Maximum atomic spin moment of MgMn4S6 (R-3) versus biaxial strain in the (0001) plane: search for a target value

Runs with PBEsol in Quantum ESPRESSO determine at which biaxial strain in the (0001) plane the maximum atomic spin moment of MgMn4S6 (R-3) comes to 2.78 μB, within 0.04 μB. Calculations are available only at -3.6, -2.4, -1.2 and 0 %.

The first run, at -1.2 %, gives 3.00 μB. This is too high, and one run does not show which way to go. A second run at 0 % gives 3.12 μB. A linear estimate from the last two runs gives about -3.4 %. The closest setting available is -3.6 %, which yields 2.68 μB. A straight line through the last two runs reaches the target at about -2.8 %. The nearest available setting, -2.4 %, gives 2.86 μB. No available setting reaches the target of 2.78 μB within tolerance. The results for the neighbouring settings -3.6 % and -2.4 % bracket it, but neither is close enough. The closest is -2.4 %, with 2.86 μB, and a straight line between the two results reaches the target at about -2.9 %.

All runs so far, in chronological order:

\begin{tabular}{lr}
\hline
strain (\%) & max. spin moment of an atom (μB) \\
\hline
-1.2 & 3.00 \\
0 & 3.12 \\
-3.6 & 2.68 \\
-2.4 & 2.86 \\
\hline
\end{tabular}